The aim is to find, among 10 crystals that contain scandium, a crystal whose effective hole mass is 0.50 mₑ within 0.06 mₑ. Each candidate is calculated in turn with LDA in VASP 6.6.1. Earlier calculations provide the band gap for every candidate. The following table collects these values.

```
candidate           band gap (eV)
ScGaBN3 (P3m1)              2.442
ScTaO4 (I-4m2)              2.632
La2ScAlO6 (C2/m)            3.962
Lu2ScGaS6 (P-6m2)           0.606
ScHf2NbO8 (Cmm2)            2.707
YScAlN3 (Imm2)              0.397
Sc2Ga2InN5 (R-3m)           0.880
Sc2CdS4 (I-4)               2.172
LaScAl2O6 (P4/mmm)          1.970
Y2ScGaN4 (R-3m)             0.440
```

Among crystals that contain scandium, a larger band gap mostly goes with a larger effective hole mass. This is known from earlier results. We use it to choose the next candidate.

1. For ScTaO4, the first candidate, the effective hole mass is 1.64 mₑ.
2. This result is too high, so the next candidate should have a smaller band gap. It is Lu2ScGaS6, with a band gap of 0.606 eV, and gives 0.27 mₑ.
3. The last two results, joined by a straight line, point to a band gap of about 0.946 eV. Sc2Ga2InN5 is nearest among those left (0.880 eV) and gives 0.74 mₑ.

By the search rule and the results so far, the wanted crystal should have a band gap from 0.606 eV to 0.880 eV. Among the untried candidates, none has a band gap in this range. The search therefore ends here. The closest result is 0.27 mₑ, obtained for Lu2ScGaS6.